In this example, runs with PBE in VASP are made at different settings of biaxial strain in the (001) plane until the volume per atom of FeCoW2O8 (P2) lies within 0.02 Å³ of 11.45 Å³. For this question, the available settings are 0, +1, +2 and +3 % only.

At 0 %, the starting point, the result is 11.17 Å³.

The value so far is too low. Since stretching a crystal usually gives it more volume, the next setting is +2 %, which gives 11.45 Å³.

This meets the target of 11.45 Å³ within the tolerance. The search is complete.